Calculations with HSE06 in the unnamed code were performed for one candidate at a time, in order to identify among 12 films with (101) faces one whose minimum direct gap is 5.0 eV, within 0.1 eV. The mean nearest-neighbour distance of each candidate, as known from earlier calculations, is listed in the following table.

```
candidate,crystal structure,film,mean nearest-neighbour distance (Å)
HfO2(101),P4_2/nmc,14.6 Å,2.065
LaZnPO(101),P4/nmm,3.6 Å,2.286
YVO4(101),I4_1/a,4.6 Å,1.777
Sr3Al2O6(101),I4/mmm,11.0 Å,2.019
Ba3Lu2O6(101),I4/mmm,8.4 Å,2.245
SrAlGaSe4(101),P4/nbm,4.8 Å,2.486
HfGeO4(101),I4_1/a,8.8 Å,1.810
GeO2(101),P4_12_12,4.1 Å,1.756
SiO2(101),rutile,9.0 Å,1.673
TiO2(101),I4_1/amd,10.5 Å,1.854
CaWO4(101),I4_1/a,14.2 Å,1.875
BiVO4(101),I4_1/a,4.7 Å,1.759
```

For films with (101) faces, earlier results indicate that the minimum direct gap is mostly smaller where the mean nearest-neighbour distance is larger. This was taken into account when the candidates were chosen. First, YVO4(101) was calculated, yielding a minimum direct gap of 5.3 eV. A crystal with a larger mean nearest-neighbour distance was needed after this high value, and TiO2(101), at 1.854 Å, was calculated, giving 4.6 eV. According to a linear estimate, a mean nearest-neighbour distance of about 1.810 Å is required. The nearest candidate left is HfGeO4(101), at 1.810 Å, which gave 5.1 eV. Since the result corresponds to the target of 5.0 eV, this crystal was taken as the one sought.